### Matching a required band gap within a set of crystals of space group R3 that contain oxygen

Which of 11 crystals of space group R3 that contain oxygen reaches a band gap of 2.066 eV, within 0.100 eV, is settled by calculation. With PBE in FLEUR, the candidates are treated one at a time. The geometry of each crystal comes from an earlier relaxation with PBEsol, which is a different method from the one used here.

For every candidate the mean atomic mass is already known, and the table below lists it.

\begin{tabular}{lr}
\hline
candidate & mean atomic mass (u) \\
\hline
MgZnSn2O6 & 42.3 \\
Cd2GeSnO6 & 51.2 \\
LaScAlBiO6 & 51.6 \\
Li2HfMoO6 & 38.4 \\
Y3AlO6 & 39.0 \\
TiZn2SnO6 & 39.3 \\
Mg2SiGeO6 & 24.5 \\
LaSc2BiO6 & 53.4 \\
LuGaIn2O6 & 57.0 \\
Mg2HfSnO6 & 44.2 \\
KNaSb2O6 & 40.2 \\
\hline
\end{tabular}

The choice is guided by what earlier results show for crystals of space group R3 that contain oxygen: a higher mean atomic mass usually comes with a smaller band gap. Starting with TiZn2SnO6, we find a band gap of 2.711 eV. The result lies above the target. We therefore turn to a crystal with a higher mean atomic mass, namely Mg2HfSnO6 (44.2 u), and obtain 3.499 eV. With Mg2HfSnO6 the value moved the wrong way. The mean atomic mass guides the search, but it does not decide everything, and we carry on. Since the value is too high, the next candidate is LuGaIn2O6, with a higher mean atomic mass of 57.0 u. Its result is 2.160 eV. This crystal is therefore the one we were looking for.